From a set of 11 films with (110) faces, a crystal with an ionisation energy of 4.27 eV, allowing a deviation of 0.10 eV, is to be found. Each candidate is calculated individually in the unnamed plane-wave code at the r2SCAN level.

The band gap of each candidate, known from earlier calculations, is listed below.

```
candidate       crystal structure                    film  band gap (eV)
AgGaS2(110)                 I-42d                  14.0 Å          2.013
SiO2(110)                  C222_1                  13.0 Å          2.417
TiNiGe(110)          half-Heusler                  11.9 Å          0.285
ThPdSn(110)          half-Heusler                  14.2 Å          0.161
BeSnP2(110)                     –  10 Å, P at the surface          0.712
Ga2GeTe(110)                I-42d                   8.4 Å          0.875
SnPbO3(110)                  Cmcm                   9.3 Å          2.102
GeSn4Te5(110)                  I4                  13.9 Å          1.010
GaInP2(110)                Pmn2_1                   3.6 Å          0.485
Sr2HfSiO6(110)              Fm-3m                   8.2 Å          1.624
Ba4P2O(110)                  Cmce                  16.2 Å          1.285
```

In earlier results for films with (110) faces, the ionisation energy is mostly higher when the band gap is larger. The selection of candidates is based on this.

For GaInP2(110), the first candidate, the calculated ionisation energy is 4.85 eV. The last result exceeds the target. A candidate with a smaller band gap is therefore calculated: ThPdSn(110) (0.161 eV), which yields 3.52 eV. A linear estimate from the last two results places the target near a band gap of 0.344 eV. The closest remaining candidate is TiNiGe(110), at 0.285 eV, which yields 4.28 eV. This is within the tolerance around the target of 4.27 eV, so this crystal is the one sought. The search is ended after three runs.